At which pressure does the lattice parameter c of Sr2HfMnO6 (P4/mmm) come to 7.6541 Å, within 0.0200 Å? Calculations with SevenNet-l3i5, performed in SevenNet, are used to answer this. Calculations are available only at the following settings: 0, 5, 10, 15 and 20 GPa.

The first run, at 0 GPa, gives 7.9590 Å. At this stage the result is too high. It is known that pressure usually shortens the lattice parameters. The search therefore moves to 5 GPa, where the value is 7.8765 Å. The linear estimate based on the last two runs is approximately 18.5 GPa. The closest setting that can be used is 20 GPa, and it yields 7.5831 Å. Using a linear estimate from the last two runs, the target lies at about 16.4 GPa. The nearest available setting, 15 GPa, gives 7.7075 Å. Although the results for 15 GPa and 20 GPa enclose the target of 7.6541 Å, neither lies within the tolerance, and no setting between them is available. The closest result is 7.7075 Å, obtained with 15 GPa. A linear estimate puts the required setting at about 17.1 GPa.